## Searching among crystals of three elements for a chosen formation energy

The question here is which of 10 crystals of three elements has a formation energy of -0.487 eV/atom, within 0.040 eV/atom. The formation energy is calculated with PBEsol in Quantum ESPRESSO, one candidate at a time.

For each candidate the mean nearest-neighbour distance is already known from earlier calculations. These values are collected below.

| candidate | structure | mean nearest-neighbour distance (Å) |
|---|---|---|
| Co2NiPt | P3m1 | 2.457 |
| Ni6AsP2 | P-6 | 2.271 |
| RuRe2B2 | P4/mbm | 2.126 |
| VW2N3 | P-6m2 | 2.125 |
| Ca4PdO6 | R-3c | 2.150 |
| Na3Cu5O4 | Cm | 1.939 |
| YInN2 | P-4m2 | 2.199 |
| In2AgSn2 | Fmm2 | 2.991 |
| PtPb4O6 | R-3c | 2.169 |
| Ga2AsP | P3m1 | 2.383 |

Earlier results help here. Among crystals of three elements, those whose mean nearest-neighbour distance is larger mostly have a formation energy that is higher, and this guides the choice. A first calculation for VW2N3 yields a formation energy of -0.726 eV/atom. That falls short, so a crystal with a larger mean nearest-neighbour distance is next. For YInN2, with a mean nearest-neighbour distance of 2.199 Å, we find -0.768 eV/atom. Contrary to the rule of thumb, YInN2 takes us further from the target. The mean nearest-neighbour distance alone does not decide the outcome. Since the result is too low, we move to Ni6AsP2, whose mean nearest-neighbour distance of 2.271 Å is larger. Its result is -0.463 eV/atom. The result agrees with -0.487 eV/atom within the tolerance, so this is the crystal that was sought.